**Search for the biaxial strain in the (001) plane that yields a specified volume per atom in Rb2Pd3Se4 (Fddd)**

The aim is to identify the biaxial strain in the (001) plane for which the volume per atom of Rb2Pd3Se4 (Fddd) equals 26.51 Å³ to within 0.04 Å³. This is addressed by calculations with Quantum ESPRESSO at the PBEsol level. Only the settings -1.5, -0.75, 0, +0.75 and +1.5 % could be sampled in the runs.

Starting at 0 %, the calculation yields 26.31 Å³. It is known that stretching a crystal usually gives it more volume. With the value so far too low, +1.5 % was therefore calculated next, giving 26.70 Å³.

Assuming a linear dependence between the last two points, the target would be reached at about +0.77 %. At +0.75 %, the nearest setting available, 26.50 Å³ is obtained. This is within the tolerance of the target, 26.51 Å³, and the search was ended after three runs.